I used PBEsol in VASP 6.6.1 to find which of 14 crystals that contain magnesium reaches a minimum direct gap of 2.2 eV. The tolerance was 0.1 eV, and each run covered one candidate.

Below is the mean atomic mass of each candidate, known before the search.

```json
[
  {"candidate": "K2MgC2O6 (R-3m)", "mean atomic mass (u)": 20.23},
  {"candidate": "Mg2NF (I4_1/amd)", "mean atomic mass (u)": 20.40},
  {"candidate": "Mg4TiSiO8 (P3m1)", "mean atomic mass (u)": 21.51},
  {"candidate": "MgH2 (rutile)", "mean atomic mass (u)": 8.77},
  {"candidate": "MgCdHF3 (Cmcm)", "mean atomic mass (u)": 32.45},
  {"candidate": "MgZn5Te6 (Pmm2)", "mean atomic mass (u)": 93.07},
  {"candidate": "Mg2Zn3Se5 (R3m)", "mean atomic mass (u)": 63.96},
  {"candidate": "Mg4SiSnO8 (F-43m)", "mean atomic mass (u)": 26.57},
  {"candidate": "NaMgSb (P4/nmm)", "mean atomic mass (u)": 56.35},
  {"candidate": "Mg5Cd3S8 (P222)", "mean atomic mass (u)": 44.70},
  {"candidate": "Mg2CdHg3O6 (C2/m)", "mean atomic mass (u)": 71.57},
  {"candidate": "Mg5Te3Se2 (I-4m2)", "mean atomic mass (u)": 66.23},
  {"candidate": "MgO (wurtzite)", "mean atomic mass (u)": 20.15},
  {"candidate": "Mg2Zn2SeS3 (R3m)", "mean atomic mass (u)": 44.32}
]
```

I went by a trend seen in earlier results for crystals that contain magnesium. Those with a higher mean atomic mass mostly have a smaller minimum direct gap.

I started with NaMgSb, which gives 1.1 eV.

That is too low. So the next candidate has a lower mean atomic mass: MgCdHF3, at 32.45 u. It gives 4.5 eV.

From the last two runs, a linear estimate gives a mean atomic mass of roughly 48.62 u. Mg5Cd3S8 has 44.70 u, the nearest of those left. The result is 2.3 eV.

That settles it, after three runs in total.